At what thickness of a film with (110) faces does GaP (zinc blende) reach a minimum direct gap of 1.747 eV, to within 0.020 eV? Calculations with PBE in GPAW 26.7.0 can settle this. The crystal structures were relaxed beforehand with r2SCAN, not with the method used for these values. For this one, runs can be done at 5.8, 9.7, 13.6 and 17.5 Å and nowhere in between.

The run at 17.5 Å is the starting point, and it yields 1.804 eV. Too high on the first try, and that try was already at one end of the range. So the remaining candidates all lie on one side, and the next run uses 13.6 Å, giving 1.735 eV. The result is within the tolerance around the target, which ends the search after two runs.